For TaNbN (Cm), the share of Nb replaced by V is sought at which the mean nearest-neighbour distance comes to 2.02 Å, with a tolerance of 0.01 Å. The runs are PBEsol calculations performed in VASP. Within the present scheme, calculations are possible exclusively at 0, 33.3, 66.7 and 100 %.

The initial run is made at 0 % and yields 2.14 Å. The search began at an extreme of the available settings. The value obtained there was too high, which leaves only settings on one side. Of these, 33.3 % is taken next and gives 2.09 Å.

The straight line through the two most recent results meets the target at roughly 80 %. At 66.7 %, the nearest setting that can be used, the calculation gives 2.06 Å. Since the last step moved towards the target without reaching it, the setting is advanced further, to 100 %, where the value is 2.02 Å. With this result inside the tolerance, the search ends.

For reference, the runs described above are tabulated below in the sequence in which they were carried out.

| share replaced (%) | mean nearest-neighbour distance (Å) |
|---|---|
| 0 | 2.14 |
| 33.3 | 2.09 |
| 66.7 | 2.06 |
| 100 | 2.02 |